## Searching crystals of three elements for a target band gap

We search 13 crystals of three elements for a band gap of 0.593 eV, within 0.060 eV, calculating one candidate at a time with optB86b-vdW+U in VASP. The structures used here had first been relaxed with r2SCAN. The mean atomic mass of each candidate is already known and listed below.

```
candidate        mean atomic mass (u)
Zn6SeS5 (P31m)                   52.6
ZnCd5S6 (P3m1)                   68.3
TiWO5 (Pm)                       44.5
TaNbO5 (Cmcm)                    50.6
CoPtF6 (R-3)                     46.0
CoPtCl6 (R-3)                    58.3
Li2MnN2 (P-3m1)                  19.4
ZnCd5Se6 (P3m1)                  91.8
ZnCd5Te6 (P3m1)                 116.1
CuSbS2 (Pnma)                    62.4
TaSbO5 (Cmcm)                    54.7
CoPtBr6 (R-3)                    91.7
TaVO5 (Cmcm)                     44.6
```

Previous work on crystals of three elements shows that their mean atomic masses and band gaps mostly move in opposite directions, which guides the selection.

1. For Li2MnN2, calculated first, the result is 0.826 eV.
2. The last value is too high. A higher mean atomic mass points to TiWO5, at 44.5 u, which gives 1.379 eV.
3. The calculation for TiWO5 moved away from the target. The mean atomic mass is therefore not the only guide, but the search goes on. To lower the result, we choose CoPtBr6, whose mean atomic mass of 91.7 u is higher. The calculation gives 0.857 eV.
4. The last two results, joined by a straight line, reach the target at a mean atomic mass of about 115.6 u. Next comes ZnCd5Te6, the closest left at 116.1 u, which gives 0.591 eV.

This result lies within the tolerance, which identifies the crystal being searched for.